Finding a crystal with a specified maximum zone-centre phonon frequency without LO shift among crystals of space group Pmmn

Among 12 crystals of space group Pmmn, we seek one with a maximum zone-centre phonon frequency without LO shift of 141.9 cm⁻¹ within 30.0 cm⁻¹. The calculations use PBEsol as implemented in VASP, one candidate at a time. The table below lists the known mean atomic mass of each candidate.

<table>
<tr><th>candidate</th><th>mean atomic mass (u)</th></tr>
<tr><td>InAu2Sb</td><td>158</td></tr>
<tr><td>MgCdO2</td><td>42</td></tr>
<tr><td>Au3Pb</td><td>200</td></tr>
<tr><td>AlNi</td><td>43</td></tr>
<tr><td>RuC2</td><td>42</td></tr>
<tr><td>NiAg5Sn2</td><td>104</td></tr>
<tr><td>CdPbS2</td><td>96</td></tr>
<tr><td>TiNiSi2</td><td>41</td></tr>
<tr><td>PtRu5</td><td>117</td></tr>
<tr><td>Nb2O5</td><td>38</td></tr>
<tr><td>TiV</td><td>49</td></tr>
<tr><td>NaIn</td><td>69</td></tr>
</table>

Earlier results for crystals of space group Pmmn show that a higher mean atomic mass mostly goes with a lower maximum zone-centre phonon frequency without LO shift. This trend guides the choice of candidates.

1. Our first candidate, TiNiSi2, yields 439.4 cm⁻¹.
2. This exceeds the target. The next candidate has a higher mean atomic mass. We choose CdPbS2, with 96 u, which yields 251.8 cm⁻¹.
3. By a linear estimate, the target corresponds to a mean atomic mass of about 128 u. PtRu5, at 117 u, is the nearest remaining choice. It yields 264.9 cm⁻¹.
4. PtRu5 departs from the expected trend. Its result lies further from the target. Other factors besides the mean atomic mass must matter. Since the value is above the target, we try InAu2Sb, with a higher mean atomic mass of 158 u. This gives 176.1 cm⁻¹.
5. Since the value is above the target, we try Au3Pb, with a higher mean atomic mass of 200 u. This gives 142.9 cm⁻¹.

With this result inside the tolerance, the search identifies this crystal and stops.